The question addressed was which of 12 crystals of space group I4mm that contain oxygen would have a volume per atom of 12.7 Å³ with a tolerance of 0.3 Å³. Calculations with PBEsol in the unnamed plane-wave code were performed on one candidate at a time. Values of the mean atomic mass, already known for every candidate, are given in the table below.

```
candidate       mean atomic mass (u)
NbWO5                           51.0
La4SnPb3O4                     113.3
RuWO5                           52.1
Sr3ZrRhO7                       47.4
HfTi2N2O                        53.0
BaSr3Nb2Al2O12                  41.6
Ba3SrZr2Nb2O12                  53.0
BaCa3Nb2Al2O12                  34.5
BaHf2PbO6                       79.8
ZrTiGe2O6                       38.0
K2TaNbO6                        44.8
BaMg3Nb2Al2O12                  32.1
```

For crystals of space group I4mm that contain oxygen, previous results indicated that the mean atomic mass and the volume per atom mostly rose together, those with a higher mean atomic mass having a larger volume per atom. This informed the selection.

For La4SnPb3O4, the first candidate, the calculated volume per atom was 23.3 Å³. To lower the result, a candidate with a lower mean atomic mass was selected, namely K2TaNbO6 (44.8 u). It gave 12.7 Å³. This result identified the crystal that had been sought, after two runs.